## Tuning the maximum atomic spin moment of MnTeSe (P2_1/c) by strain along [001] under uniaxial stress

For MnTeSe (P2_1/c), we seek the strain along [001] under uniaxial stress at which the maximum atomic spin moment equals 3.371 μB within 0.020 μB, using PBEsol calculations in Quantum ESPRESSO. For reference, the available settings are -2.4, -1.2, 0, +1.2 and +2.4 %, and no others.

We begin at 0 %, which gives 3.239 μB. The first value falls short of the target. A second run at +1.2 % shows the direction of change and gives 3.321 μB. From the last two runs, a linear estimate gives roughly +1.9 %. The next run is at +2.4 %, the nearest available setting, with a result of 3.383 μB. The result meets the target within the tolerance, which ends the search after three runs.